At what biaxial strain in the (001) plane does the volume per atom of BaTi2PbO6 (Amm2) come to 12.464 Å³, within a tolerance of 0.030 Å³? Calculations with PBEsol in VASP are used to find out. Calculations for this entry are available only at -1.5, -0.75, 0, +0.75 and +1.5 %.

Starting at 0 %, the calculation gives 12.588 Å³. So far the result is too high. It is known that stretching a crystal usually gives it more volume, so -1.5 % is the natural next step, and it gives 12.339 Å³. A linear estimate from the last two results puts the target near -0.75 %, so the next run is at -0.75 %, the closest setting available, and gives 12.462 Å³. The result lies within the allowed deviation from the target, so the search ends after three runs.